The question is which of 12 films with (110) faces has an ionisation energy of 6.70 eV, to within 0.07 eV. The ionisation energy is calculated for one candidate at a time with HSE06+D3(BJ) in VASP. Before these calculations, all structures were relaxed with PBEsol.

From earlier work, the band gap of each candidate is as follows.

```
candidate	crystal structure	film	band gap (eV)
LiCl(110)	rock salt	7.2 Å	6.388
CdGeAs2(110)	I-42d	4.2 Å	1.567
CuI(110)	zinc blende	6.3 Å	2.019
SrTe(110)	rock salt	14.0 Å	2.258
Zn5Se2S3(110)	–	10 Å, Se at the surface	3.251
BAs(110)	–	14 Å, As at the surface	1.026
ZnS(110)	zinc blende	9.5 Å	3.663
SiC(110)	zinc blende	12.3 Å, H-capped	2.742
InAs(110)	zinc blende	12.9 Å	1.240
SnC(110)	zinc blende	7.1 Å, H-capped	2.957
GaCuSe2(110)	I-42d	3.9 Å	2.901
AlSb(110)	zinc blende	10.9 Å	1.096
```

Previous results suggest that, for films with (110) faces, the ionisation energy is mostly higher where the band gap is larger. Candidates are picked with this in mind.

The calculation for CuI(110), the first candidate, gives 5.75 eV.

As the result is below the target, the next candidate should have a larger band gap. ZnS(110), at 3.663 eV, comes out at 6.74 eV.

That is the one. Two runs in all.